Candidates: 11 films that contain sodium. Target ionisation energy 7.1 eV ± 0.1 eV. One calculation per candidate, PBEsol, GPAW. Structures relaxed beforehand with r2SCAN. Known values of band gap from previous calculations, per candidate:

| candidate | crystal structure | film | band gap (eV) |
|---|---|---|---|
| NaYS2(11-20) | R-3m | 9.8 Å | 1.75 |
| Na3BiO4(010) | P2/c | 13.4 Å | 0.99 |
| Na2Se(110) | antifluorite | 4.8 Å | 2.16 |
| Na3Sb(0001) | P6_3/mmc | 4.8 Å | 0.62 |
| NaReO4(101) | I4_1/a | 9.8 Å | 3.75 |
| NaI(110) | rock salt | 11.3 Å | 3.09 |
| NaBiF6(001) | Fm-3m | 4.3 Å | 3.17 |
| NaMoO3F(010) | P2_1/m | 3.7 Å | 3.59 |
| NaInSe2(11-20) | R-3m | 4.0 Å | 2.24 |
| NaLuSeS(110) | I4_1md | 11.9 Å | 2.08 |
| NaNO2(100) | Imm2 | 8.9 Å | 2.23 |

For films that contain sodium, earlier results give a trend: where the band gap is larger, the ionisation energy is mostly higher. The choice of candidates follows this.

The first candidate, NaInSe2(11-20), gives 5.6 eV. This is too low, so the next candidate has a larger band gap: NaI(110), with 3.09 eV. It gives 5.6 eV. Below target, so larger band gap next: NaReO4(101), band gap 3.75 eV, gives 7.1 eV. This crystal fits. No further candidates checked.